**Progress on matching a set longitudinal speed of sound among crystals of space group I4/m**

Using PET-OMat-S in UPET, we searched among 12 crystals of space group I4/m for one whose longitudinal speed of sound is 4.39 km/s, allowing a deviation of 0.10 km/s, and calculated the candidates one by one. For each of the candidates, the volume per atom is available from previous calculations, as shown below.

| candidate | volume per atom (Å³) |
|---|---|
| Sr2CdMoS6 | 22.870 |
| Zr5CN4 | 12.325 |
| CrPt4 | 15.047 |
| Ba2CuWSe6 | 26.598 |
| ThAl4C4 | 12.674 |
| VPt4 | 15.048 |
| Li4MoO4 | 10.630 |
| Co4W | 11.554 |
| ZrO2 | 14.873 |
| Hf5P4C | 16.946 |
| Nb4C5 | 12.274 |
| Pt4Mo | 15.458 |

Among crystals of space group I4/m, a larger volume per atom has generally gone together with a lower longitudinal speed of sound in earlier results, so the search was steered accordingly. The search opened with Co4W, which gave 5.46 km/s. Since the value lay above the target, the next candidate was ZrO2, which has a larger volume per atom of 14.873 Å³, and its calculation returned 5.23 km/s. This is too high, so we turned next to a crystal with a larger volume per atom, namely Hf5P4C, whose volume per atom is 16.946 Å³. It gave 5.02 km/s. The last two results, joined by a straight line, suggest a volume per atom of about 23.165 Å³. The nearest remaining candidate is Sr2CdMoS6 (22.870 Å³), for which we found 4.43 km/s. That matches the target of 4.39 km/s, and the search was complete.